At which share of Hg replaced by Cd does the mean nearest-neighbour distance of HgSe (zinc blende) come to 2.667 Å? The answer is found by calculations with WC in SIESTA 5.4.2. A deviation of up to 0.002 Å is accepted. Only the settings 0, 25, 50, 75 and 100 % are available for runs.

Run one uses 50 %. It yields 2.652 Å. The result lies below the target. The direction of change is not yet known. The next run, at 100 %, gives 2.641 Å. The last step increased the distance to the target. The next setting, 25 %, lies on the other side. The calculation gives 2.660 Å. The direction was right, but the step was too small. A run at 0 %, further along, follows. The result is 2.672 Å. The results for the neighbouring settings 0 % and 25 % enclose the target of 2.667 Å. Both lie outside the tolerance. The workflow reports 0 % as the closest, with 2.672 Å. A straight line through the two results crosses the target at about 10 %.